Runs with HSE06@PBE in GPAW were used to locate the pressure at which the minimum direct gap of MgSn5O6 (Pm) equals 1.54 eV to within 0.02 eV. All geometries come from an earlier relaxation with r2SCAN+D3(BJ). Calculations can only be done at 0, 2.5, 5 and 7.5 GPa.

The first run is at 0 GPa and gives 1.78 eV.

The opening run was at the limit of the settings and gave too high a value. All other settings are therefore on the same side, and 5 GPa came next. It returned 1.53 eV.

The value is acceptably close to 1.54 eV, so no further runs are needed.